Our goal is a lattice parameter c of 13.997 Å for LiBiO3 (R-3c), within 0.020 Å, and the setting we can change is the pressure. We find it by running SevenNet-l3i5 calculations in SevenNet. Before we look for an answer, keep in mind that calculations can only be run at a fixed set of settings, namely 0, 2.5, 5 and 7.5 GPa.

Our first calculation is at 0 GPa, and the result is 14.475 Å. Let us use what we know from physics. The current value is too high, and pressure usually shortens the lattice parameters. That points us toward 5 GPa, and the calculation gives 14.147 Å. A straight line through the last two runs reaches the target at about 7.3 GPa. The nearest setting available is 7.5 GPa, and it gives 13.995 Å. This run, at 7.5 GPa, gives 13.995 Å and so meets the target. We are done after three runs.